This section looks for a band gap of 1.7 eV, to within 0.2 eV, among 10 crystals that contain magnesium. The band gap of each candidate is computed separately with LDA in SIESTA 5.4.2.

The mean nearest-neighbour distance of each candidate, known from earlier calculations, is listed below.

| candidate | structure | mean nearest-neighbour distance (Å) |
|---|---|---|
| MgCl2 | Pnnm | 2.4670 |
| Mg8Se5S3 | R3m | 2.4955 |
| MgZr4ZnO10 | Amm2 | 2.0118 |
| KMg2GaS4 | I-42m | 2.4076 |
| MgScSe2I | I-4m2 | 2.6220 |
| Mg4AsCl5 | P-62m | 2.4828 |
| MgI2 | CdI2 type | 2.9029 |
| Mg3Zn | P6_3/mmc | 2.8907 |
| BaLi4MgSi2 | Pmm2 | 2.6819 |
| MgHgTeSe | Pmm2 | 2.6531 |

Among crystals that contain magnesium, a larger mean nearest-neighbour distance has mostly gone with a smaller band gap in earlier results, and the search uses this as a guide.

1. The first candidate is MgHgTeSe, with a band gap of 0.6 eV.
2. Below the target, the search moves to a smaller mean nearest-neighbour distance and takes Mg4AsCl5 (2.4828 Å). This gives 2.7 eV.
3. Joining the last two results by a straight line gives about 2.5639 Å as the mean nearest-neighbour distance for the target. MgScSe2I, with 2.6220 Å, is nearest among those left and gives 1.7 eV.

The crystal matches the target value 1.7 eV within the tolerance, which ends the search.